# Choice of strain along [110] under uniaxial stress for a target volume per atom in Ge3N4 (I-43d)

The strain along [110] under uniaxial stress at which the volume per atom of Ge3N4 (I-43d) equals 11.36 Å³, to within 0.01 Å³, is found by calculations in Quantum ESPRESSO with PBEsol. The set of settings for which results can be obtained is limited to -2.4, -1.2, 0, +1.2 and +2.4 %.

The search begins at 0 %, where the value is 11.29 Å³. With the value too low, the next setting is chosen on the side indicated by physics: stretching a crystal usually gives it more volume. This gives +1.2 %, with the result 11.36 Å³. The deviation from the target 11.36 Å³ is within the tolerance. The search ends here.